# Search among crystals of four elements for a given effective electron mass

15 crystals of four elements. Looking for an effective electron mass of 1.739 mₑ (within 0.080 mₑ). One calculation per candidate, PBEsol in VASP.

Each candidate already has a calculated band gap. The values are below.

| candidate | band gap (eV) |
|---|---|
| NaLaZn4P4 (P2/m) | 0.41 |
| Al3Ga3As5P (Cm) | 1.21 |
| MgZnTeSe (Cc) | 1.71 |
| Cd2GeSn2O8 (C2/m) | 0.78 |
| MgGaSe2I (P2/m) | 0.38 |
| ZrHfSe2O2 (Pmm2) | 0.65 |
| Ga2InAsP2 (I-4m2) | 0.70 |
| Sr2H3NO6 (P-62m) | 2.73 |
| Ga5AsP3N (Imm2) | 0.46 |
| Ba2CaTi3O9 (Cmm2) | 1.87 |
| SrCaTi2O6 (Amm2) | 2.04 |
| TiMnNi2O6 (R3) | 0.75 |
| BaZrGa2O6 (P4/mmm) | 1.56 |
| La2YSc3O9 (P3m1) | 3.03 |
| HfAl2PbO6 (I-42m) | 2.39 |

For crystals of four elements, a larger band gap mostly goes with a larger effective electron mass. That is from earlier results. We use it to pick the next candidate. Started with NaLaZn4P4. Got 0.273 mₑ. Too low a result points to a larger band gap, and SrCaTi2O6, at 2.04 eV, is calculated next, yielding 0.619 mₑ. Under target, so larger band gap next. Candidate La2YSc3O9, band gap 3.03 eV. Result: 1.793 mₑ. The crystal we looked for is found. The search ends.